Which of 10 crystals of space group P3m1 has a Young's modulus of 48.5 GPa, within 10.0 GPa? The Young's modulus is calculated with PET-OMat-S in UPET, one candidate at a time. Earlier calculations give the following values of mean nearest-neighbour distance for the candidates.

<table>
<tr><th>candidate</th><th>mean nearest-neighbour distance (Å)</th></tr>
<tr><td>Hg8Te3SeS4</td><td>2.65</td></tr>
<tr><td>Pd2RuMo3Si3</td><td>2.50</td></tr>
<tr><td>MgCdHgS3</td><td>2.52</td></tr>
<tr><td>Zn8Te3Se4S</td><td>2.51</td></tr>
<tr><td>Mg4Te2SeS</td><td>2.62</td></tr>
<tr><td>Al3CoNiRu</td><td>2.50</td></tr>
<tr><td>TiTa2WC2N2</td><td>2.20</td></tr>
<tr><td>Hf4PtSnC4</td><td>2.21</td></tr>
<tr><td>Co2Ni6Si3Ge</td><td>2.33</td></tr>
<tr><td>AlGa2B3N6</td><td>1.69</td></tr>
</table>

The choice of candidates follows a trend seen in earlier results for crystals of space group P3m1, where a larger mean nearest-neighbour distance mostly goes with a lower Young's modulus. For Pd2RuMo3Si3, the first candidate, the Young's modulus comes out as 77.9 GPa. The result is too high. The next candidate, MgCdHgS3, has a larger mean nearest-neighbour distance (2.52 Å) and gives 46.4 GPa. The search ends here, since this crystal meets the target within the tolerance.